A search was made for the thickness of a film with (11-20) faces at which the work function of Nb2WCN2 (P3m1) equals 3.995 eV to within 0.010 eV, using PBE as implemented in the unnamed code. Calculations are available only at 4.4, 5.9, 7.4 and 8.8 Å, so the search is confined to these settings.

The first calculation, at 8.8 Å, gives 4.226 eV. With the first run placed at one end of the range of settings and its result too high, the remaining candidates all lay on one side, and the following run, at 5.9 Å, gave 4.177 eV. The previous step fell short of the target, so the setting was taken further, to 4.4 Å, where the value is 3.995 eV. This is close enough to the target of 3.995 eV, and the search ended after three runs.